# Setting the mean nearest-neighbour distance of Si3Ge3Sn4 (R3m) by adjusting the shear strain between [11-20] and [0001]

Problem: at which shear strain between [11-20] and [0001] does the mean nearest-neighbour distance of Si3Ge3Sn4 (R3m) reach 2.5597 Å, within 0.0004 Å? I answer this with PBE calculations in CP2K 2026.2. I can only carry out calculations at 0, +1.8, +3.6 and +5.4 % and at no other setting.

My first calculation is at 0 %, and the result is 2.5686 Å. Starting from the extreme setting gave a value that is too high, so I move inward to +1.8 %. The result is 2.5655 Å.

From the last two points, a straight line gives roughly +5.2 %. The closest setting I can use is +5.4 %, and it gives 2.5596 Å. I am now within the tolerance of the target and stop after three runs.